One at a time, 11 crystals that contain gallium are calculated with r2SCAN in GPAW 26.7.0 until one shows a minimum direct gap of 1.738 eV, within 0.090 eV. Before these calculations, the structures were relaxed with another method, PBE. The following table gives the known mean atomic mass of each candidate.

```
candidate,mean atomic mass (u)
GaAl3N4 (P3m1),26
AlGaBAs3 (C222_1),55
Al3Ga3In2N8 (Pm),39
GaInCu2S4 (I-4),55
YGa2InO6 (R3),44
YScGaN3 (P3m1),41
Ga3InCu4O8 (P-3m1),44
AlGa2P3 (C222),43
Al2Ga3InP6 (Pm),47
AlGaCu2O4 (P-3m1),36
AlGaBSb3 (C222_1),79
```

Since earlier results for crystals that contain gallium show a higher mean atomic mass mostly going with a smaller minimum direct gap, the candidates are chosen accordingly.

First comes GaInCu2S4, with a minimum direct gap of 0.628 eV. Next, because the value is too low, comes Al3Ga3In2N8, whose mean atomic mass of 39 u is lower. Its result is 1.388 eV. On a straight line through the two latest results, the target lies near a mean atomic mass of 32 u. Among the remaining candidates, AlGaCu2O4 (36 u) is closest and yields 2.395 eV. The search ends here without a suitable crystal. Its guiding rule, applied to the results obtained so far, points to a mean atomic mass between 36 u and 39 u, yet no remaining candidate lies in this interval. Closest was Al3Ga3In2N8, with 1.388 eV.